### MnFeBi2O6 (P4/mmm): pressure for a specified lattice parameter a

At which pressure does MnFeBi2O6 (P4/mmm) have a lattice parameter a of 3.93 Å, within 0.01 Å? This is determined with SevenNet-0 calculations in SevenNet. Calculations can be set up at 0, 4, 8 and 16 GPa and at no other settings.

Run 1 is at 16 GPa: 3.85 Å. The current value is too low, and pressure usually shortens the lattice parameters. The search therefore moves to 8 GPa. The result there is 3.90 Å. A linear estimate from the last two runs puts the target at about 3.2 GPa. The run at 4 GPa, the closest setting, gives 3.93 Å. This is close enough to 3.93 Å. The search is complete.

For reference, the runs described above are tabulated below in chronological order.

| pressure (GPa) | a (Å) |
|---|---|
| 16 | 3.85 |
| 8 | 3.90 |
| 4 | 3.93 |